Setting the density of K4VBiCl12 (R-3m): a search over pressure

Target: a density of 3.401 g/cm³ for K4VBiCl12 (R-3m), within 0.030 g/cm³. Variable: pressure. Method: r2SCAN in VASP 6.6.1. The available settings are limited to 0, 1.5, 3 and 6 GPa.

The first run, at 0 GPa, gives 2.800 g/cm³. Pressure raises the density. With the value too low, the next run uses 3 GPa and gives 3.165 g/cm³. A straight line through the last two runs reaches the target at about 4.9 GPa. The nearest available setting, 6 GPa, gives 3.406 g/cm³. This meets the target of 3.401 g/cm³ within tolerance, so no further runs are needed.